We seek the share of Nb replaced by Ti for which the density of states near the Fermi level of Nb (bcc) equals 1.801 states/eV per atom within 0.020 states/eV per atom. The calculations are done with PBE using CP2K. Runs were possible only at the settings 0, 25, 50, 75 and 100 %.

The starting point is 100 %. It gives 2.261 states/eV per atom. Since the first setting lies at one end of the range, a result that is too high leaves only one side open. The search moves to 50 %. This run gives 1.788 states/eV per atom. The tolerance is met, and the search stops after two runs.